The target is an elastic constant C11 of 118.5 GPa, with a tolerance of 10.0 GPa. We compute candidates from 11 crystals that contain aluminium one after the other, using PBEsol in VASP 6.6.1. We take the formation energy of each candidate from earlier calculations and collect it in the table below.

| candidate | formation energy (eV/atom) |
|---|---|
| Al3In2As3P2 (R3m) | −0.35 |
| ScAl3O6 (R-3) | −3.22 |
| ScAl2InN4 (P4/mmm) | −0.96 |
| Sc2AlGaN4 (P3m1) | −1.34 |
| Li2TiAl (Heusler) | 0.09 |
| Al3GaIn2Sb6 (P3m1) | −0.07 |
| Al2GaBN4 (I-4) | −1.09 |
| Ta2Al3Ni (R-3m) | −0.46 |
| AlInSi (half-Heusler) | 0.27 |
| YAlO3 (R32) | −3.22 |
| ScAl3N4 (Pm-3m) | −1.42 |

Among crystals that contain aluminium, a higher formation energy has mostly gone together with a lower elastic constant C11 in earlier results, and the search makes use of this.

The search opens with Li2TiAl. Its elastic constant C11 is 96.0 GPa. The result lies below the target. We move to a lower formation energy and choose Al3GaIn2Sb6 (−0.07 eV/atom), which yields 84.5 GPa. For Al3GaIn2Sb6 the value moves the wrong way. The formation energy guides the search only in part, and we continue. Since the result is too low, we go to a lower formation energy: Al3In2As3P2, at −0.35 eV/atom, gives 124.2 GPa. That is within the tolerance, so the search has found its crystal.